This search looked for the biaxial strain in the (001) plane that gave CoSi2 (fluorite) a volume per atom of 12.93 Å³, within 0.01 Å³. The volume per atom was calculated with MACE-MPA-0, using MACE. For this question, the available settings were -1, -0.5, 0, +0.5 and +1 %, and each run used one of these values.

The first run, at 0 %, gave 12.97 Å³. At this point the value was too high. From physics, stretching a crystal usually gives it more volume. Following this, -0.5 % was run next and gave 12.93 Å³. Since this lay within the tolerance, no further runs were needed, and two runs had been made in total.